# Finding the thickness of a film with (100) faces that gives NiRu (C2/m) the wanted density of states near the Fermi level

Using PBEsol in FLEUR, I vary the thickness of a film with (100) faces until the density of states near the Fermi level of NiRu (C2/m) is 1.357 states/eV per atom to within 0.030 states/eV per atom. Before these runs, the structures were relaxed with LDA. For this, I am restricted to runs at 4.2, 8.3, 12.5 and 16.7 Å.

Starting at 12.5 Å, I get 1.293 states/eV per atom.

The value is below the target. To find out which way to move, I ran 16.7 Å, which gives 1.232 states/eV per atom.

Further from the target than before. On the other side, 8.3 Å gives 1.366 states/eV per atom.

Close enough to 1.357 states/eV per atom. Search done.

For the record, these are all the runs in the order they were made.

```
thickness (Å)	DOS within 0.2 eV of the Fermi level (states/eV per atom)
12.5	1.293
16.7	1.232
8.3	1.366
```